Search over strain along [0001] under uniaxial stress for a wanted minimum direct gap of Mg4SiSnO8 (P3m1)

Runs with LDA in GPAW were made to find the strain along [0001] under uniaxial stress at which Mg4SiSnO8 (P3m1) had a minimum direct gap of 2.85 eV, within 0.01 eV. These calculations started from structures that had already been relaxed with PBEsol. Runs were possible only at the following settings: 0, +0.5, +1 and +1.5 %.

The first run, at 0 %, gave 2.90 eV. A value that was too high came from the first run, which had used the setting at the end of the range. The search therefore continued with +1 % on the only side left, and this run gave 2.84 eV.

The result lay close enough to the target of 2.85 eV, so the search stopped here. The runs, interpolated, gave about +0.833 % as the setting for exactly 2.85 eV.